Target minimum direct gap for Ti2Pt2SiGe (P-4m2): search over strain along [100] under uniaxial stress

The aim is to find the strain along [100] under uniaxial stress at which the minimum direct gap of Ti2Pt2SiGe (P-4m2) reaches 1.51 eV, within 0.01 eV. This is determined by calculations with HSE06 in VASP 6.6.1. The geometries used here had been relaxed with PBEsol. Calculations are available only at the following settings: -3.6, -2.4, -1.2 and 0 %.

Run 1 is made at 0 % and gives 1.68 eV.
The first run used the extreme setting at one end of the available range, and its value was already too high. Only settings on one side of it could therefore bring the value down, and the next run used -2.4 %, which gave 1.51 eV.
This meets the target within the tolerance. In total, two runs were needed.